### Search for a target minimum direct gap among single layers that contain iodine

The minimum direct gap of 13 single layers that contain iodine is calculated one candidate at a time, with PBE+D3(BJ) in GPAW 26.7.0, until one comes within 0.09 eV of 2.92 eV.

Earlier calculations give the following values of mean nearest-neighbour distance for the candidates.

<table>
<tr><th>candidate</th><th>mean nearest-neighbour distance (Å)</th></tr>
<tr><td>SbI3</td><td>3.0354</td></tr>
<tr><td>Bi2PICl2</td><td>2.7434</td></tr>
<tr><td>PbI2</td><td>3.2437</td></tr>
<tr><td>BiSbI6</td><td>3.0455</td></tr>
<tr><td>CdGeI4</td><td>3.0039</td></tr>
<tr><td>Bi2I5Br</td><td>3.0218</td></tr>
<tr><td>CdI2</td><td>3.0021</td></tr>
<tr><td>ZrTiI2N2</td><td>2.3378</td></tr>
<tr><td>Cd2AsI</td><td>2.6796</td></tr>
<tr><td>AsI3</td><td>2.8715</td></tr>
<tr><td>YSbI6</td><td>3.0236</td></tr>
<tr><td>BiI3</td><td>3.0977</td></tr>
<tr><td>PtPI</td><td>2.5585</td></tr>
</table>

Among single layers that contain iodine, earlier calculations indicate that those with a larger mean nearest-neighbour distance generally also have a larger minimum direct gap, and the selection was made on this basis.

The first calculation, for YSbI6, yields a minimum direct gap of 2.77 eV. To raise the result, a candidate with a larger mean nearest-neighbour distance is selected: BiSbI6 (3.0455 Å), giving 2.47 eV. Contrary to the rule of thumb, BiSbI6 gives a value further from the target. The mean nearest-neighbour distance is therefore not the sole factor, and the search goes on. Since the result is too low, PbI2 is chosen next for its larger mean nearest-neighbour distance of 3.2437 Å. Its calculated value is 2.91 eV. As the result lies within the tolerance, the search ended with this crystal.